### Search for a given density among crystals of space group C2/m that contain tellurium

This entry seeks, among 10 crystals of space group C2/m that contain tellurium, one with a density of 7.55 g/cm³, within 0.10 g/cm³. The density is calculated for one candidate at a time with PET-OMAD-S in UPET.

The table lists the candidates with their known mean atomic masses.

| candidate | mean atomic mass (u) |
|---|---|
| Pb4Te3Se | 161 |
| Pb6TeSe2S3 | 135 |
| Ge4Te2SeS | 82 |
| GeSnTe2 | 112 |
| Rb2TeO3 | 58 |
| AgInTe2 | 119 |
| Mg5Te3Se2 | 66 |
| K3La2YTe6 | 104 |
| Ge4TeSe2S | 76 |
| Zn5Te3Se2 | 87 |

In earlier results for crystals of space group C2/m that contain tellurium, crystals whose mean atomic mass is higher mostly had a higher density. The search follows this rule within the family.

The search opens with Ge4Te2SeS, whose density comes out as 5.95 g/cm³. The value is below the target. A candidate with a higher mean atomic mass, AgInTe2 at 119 u, gives 7.60 g/cm³. This is the crystal the search was looking for, found after two runs.